We determine the share of Se replaced by Te at which ZnSe (zinc blende) has a maximum zone-centre vibration frequency of 184 cm⁻¹. The tolerance is 2 cm⁻¹. Calculations use PBEsol as implemented in VASP. Calculations are available only at 0, 25, 50, 75 and 100 %.

At 0 %, the first calculation yields 216 cm⁻¹.

At the edge of the available range, the first setting gives a value above the target. The search is thus restricted to one side. Setting 25 % is tried next and yields 205 cm⁻¹.

The last two runs define a straight line. This line meets the target at about 73 %. We use 75 %, the nearest available setting, and obtain 190 cm⁻¹.

We draw a straight line through the last two results. It reaches the target at about 95 %. At 100 %, the nearest option, we obtain 184 cm⁻¹.

It matches 184 cm⁻¹ within the tolerance. The search ends after four runs.